### Searching crystals of two elements for one with a wanted volume per atom

The question was which of 10 crystals of two elements comes to a volume per atom of 8.8 Å³, within 1.0 Å³. I calculated the volume per atom one candidate at a time with LDA in VASP.

I started from the known mean atomic mass of each candidate, listed in the table below.

```
candidate         mean atomic mass (u)
TiH (NiAs type)                  24.44
InCu2 (P6_3/mmc)                 80.64
Al2P3 (P-4m2)                    29.38
HfO2 (rutile)                    70.16
Fe2O3 (R-3c)                     31.94
Mg5Pd (P-62m)                    37.99
LaSb (rock salt)                130.34
FeSi2 (P4/mmm)                   37.34
BaHg (CsCl type)                168.96
YS (rock salt)                   60.48
```

The choice was guided by earlier results for crystals of two elements, where those with a higher mean atomic mass mostly also have a larger volume per atom.

To begin with I took HfO2, which gave 12.1 Å³. Being too high, the result pointed to a crystal with a lower mean atomic mass. That was YS, at 60.48 u, with a result of 19.9 Å³. YS did not behave as the rule of thumb suggested and moved the result away from the target. Evidently the mean atomic mass is not the whole story, and I kept going. To bring the value down, the next candidate needed a lower mean atomic mass, so I took TiH (24.44 u), which gave 8.7 Å³. That matches 8.8 Å³, so this crystal is the one the search was after.